At what thickness of a film with (110) faces does the electron affinity of Ba3ZnN2O (P4/mmm) come to 1.633 eV, within 0.010 eV? Calculations with r2SCAN in the unnamed plane-wave code answer this. The available settings are limited to 5.7, 8.6, 11.5 and 14.4 Å.

We start at 11.5 Å and get 1.665 eV. Too high so far. To see which way the value moves, we make a second run at 8.6 Å, which gives 1.629 eV. The result is close enough to the target, so we are done after two runs.